# Which of the crystals of three elements reaches a target formation energy

This brief searches 13 crystals of three elements for one whose formation energy is -2.7934 eV/atom, to within 0.1000 eV/atom. Each candidate is calculated in turn with r2SCAN, using the unnamed code.

The known values of the mean atomic mass for all candidates are as follows.

```
candidate  structure  mean atomic mass (u)
ZnSiBi2        I-42d                127.86
YGa3O6            R3                 39.41
Al5Co2Cu3     P4/mmm                 44.34
CaBe3O4        I-42m                 16.39
Hf2PC            R3m                 99.99
LaRuSi        P4/nmm                 89.36
CsRb3H4        Pm-3m                 49.17
MgTiSe3          R-3                 61.82
Cu2AgSn        P-6m2                 88.42
TiTa4Mo5      P4/mmm                125.14
Ga3In2N5         R3m                 50.88
Y7AlN8            Cm                 47.59
ZrHf3N4       I4/mmm                 85.34
```

Earlier results indicate that, for crystals of three elements, the formation energy is mostly higher where the mean atomic mass is higher. The choice of candidates follows this pattern. The first candidate is Hf2PC, and its formation energy comes out as -0.6344 eV/atom. To bring the value down, the search moves to a lower mean atomic mass. With 16.39 u, CaBe3O4 is chosen, and it gives -2.7277 eV/atom. That matches the target of -2.7934 eV/atom, so this is the crystal that was sought.